The aim is to find the biaxial strain in the (010) plane at which Ni3Cu5 (P2/m) has an in-plane stress of -1.9 GPa, to within 0.4 GPa. Calculations were carried out with revPBE in SIESTA 5.4.2. Results can be obtained at -1.5, -0.75, +0.75 and +1.5 %, but not at intermediate or further settings.

At +0.75 %, the initial calculation yields 2.1 GPa. The result up to this point is too high. Given that more stretching needs more tensile stress, the setting -1.5 % is taken next, and it gives -4.1 GPa.

A linear estimate from the last two results places the target near -0.70 %, so the next run is made at -0.75 %, yielding -2.2 GPa. The tolerance is satisfied with this run, which concludes the search after three runs.

The complete set of runs, in the order in which they were made, is given in the following table.

| strain (%) | in-plane stress (GPa) |
|---|---|
| 0.75 | 2.1 |
| -1.5 | -4.1 |
| -0.75 | -2.2 |